Elastic constant C13 screening of crystals that contain palladium

We search 10 crystals that contain palladium for an elastic constant C13 of 99.8 GPa within 2.0 GPa, running PET-MAD-S 1.6 in UPET on one candidate after another. The following table gives the volume per atom of the candidates, taken from earlier calculations.

| candidate | volume per atom (Å³) |
|---|---|
| AlPd2Ir2As (P4mm) | 15.6 |
| La2CdPd4Pb (P-3m1) | 22.2 |
| HfPdGe (P4/nmm) | 18.3 |
| Al3Pd4Sn (R3) | 15.4 |
| Pd8PI (P-4) | 16.4 |
| PdMoGe (P4/nmm) | 15.7 |
| Pd5SiSn (R3m) | 16.6 |
| CuPd2Sb (P-6m2) | 18.1 |
| K2PdF4 (P4/mmm) | 18.1 |
| InPd5Sn (R3m) | 17.5 |

Among crystals that contain palladium, those with a larger volume per atom mostly have a lower elastic constant C13, according to earlier results. We use this to choose the next candidate.

The first calculation, for InPd5Sn, returns an elastic constant C13 of 89.9 GPa. That is too low, so the next candidate has a smaller volume per atom: Pd8PI, at 16.4 Å³. It gives 100.5 GPa. This crystal fits the target of 99.8 GPa, and the search stops here.